One of 13 crystals that contain tin is wanted with a Debye temperature of 143.82 K, within 10.00 K. Candidates are calculated one at a time with PET-OMAD-S, using UPET 0.3.1. The table below lists the mean atomic mass of each candidate, which is already known.

| candidate | mean atomic mass (u) |
|---|---|
| LiMgRhSn (F-43m) | 63 |
| Si3Ge5Sn2 (Cm) | 68 |
| Cd2SiSnAs4 (Ama2) | 84 |
| CdSn3Se4 (R-3m) | 98 |
| LuHgSn (half-Heusler) | 165 |
| InCuAu2Sn (P3m1) | 138 |
| Ag3AuSn4 (P2/m) | 124 |
| KSnBi (P6_3mc) | 122 |
| Cd2SnPb2S5 (R3m) | 92 |
| Zn2SnPbSb2As2 (P1) | 106 |
| Si5Sn (I-4m2) | 43 |
| ZrNi2Sn (Heusler) | 82 |
| Si5SnC2 (Cm) | 35 |

For crystals that contain tin, previous calculations show that those with a higher mean atomic mass usually have a lower Debye temperature, and the search makes use of this trend. To start with, LiMgRhSn is calculated and gives 335.43 K. That is too high, so the next candidate should have a higher mean atomic mass: KSnBi, with 122 u. It gives 141.31 K. This result is close enough to the target of 143.82 K, which makes this crystal the one sought.